This memo reports a search among 11 crystals that contain barium for one with a maximum zone-centre phonon frequency without LO shift of 549.9 cm⁻¹, to within 30.0 cm⁻¹. Candidates are calculated one after another with PBE using the unnamed code.

Known values of the mean nearest-neighbour distance, from earlier calculations, are as follows.

```
candidate	structure	mean nearest-neighbour distance (Å)
BaCaTi2O6	R3m	2.01
Ba3CaNb2O9	P-3m1	2.19
Ba2ZnMoO6	Fm-3m	2.15
BaBe3O4	P-62c	1.74
Ba2TiTaO6	P4/mmm	2.18
BaMgCd4Sb4	P2/m	2.98
BaNb2PbO6	P4/mmm	2.22
BaS	rock salt	3.21
BaSnO3	cubic perovskite	2.26
BaSnTeO2	P4/mmm	2.55
Ba2VSbO6	Amm2	1.96
```

As earlier results for crystals that contain barium show, a larger mean nearest-neighbour distance usually means a lower maximum zone-centre phonon frequency without LO shift. Candidates are chosen with this in mind. BaBe3O4 was calculated first and gives 925.3 cm⁻¹. Next, BaSnO3, picked for its larger mean nearest-neighbour distance of 2.26 Å because the last value was too high. It returns 568.0 cm⁻¹. This is the crystal the search was looking for, so it ends here.